Biaxial strain in the (001) plane and the density of Si5Ge3C2 (I-4m2)

The search described here concerns the biaxial strain in the (001) plane at which the density of Si5Ge3C2 (I-4m2) attains 3.59 g/cm³, allowing a deviation of 0.01 g/cm³. It relies on calculations with GFN1-xTB, run in tblite 0.8.0. Results can be obtained at 0, +1, +2 and +3 %, and at no other settings.

The search begins at +3 %, where the result is 3.52 g/cm³. It is known that stretching a crystal usually lowers its density. As the value at this stage is too low, the search proceeds to +2 %, which gives 3.56 g/cm³. A straight line fitted to the last two values meets the target at approximately +1.3 %. The run at +1 %, the setting closest to this estimate, returns 3.59 g/cm³. This value lies within the tolerance, and the search concludes.

All of the runs are collected below, in the sequence in which they were made.

| strain (%) | density (g/cm³) |
|---|---|
| 3 | 3.52 |
| 2 | 3.56 |
| 1 | 3.59 |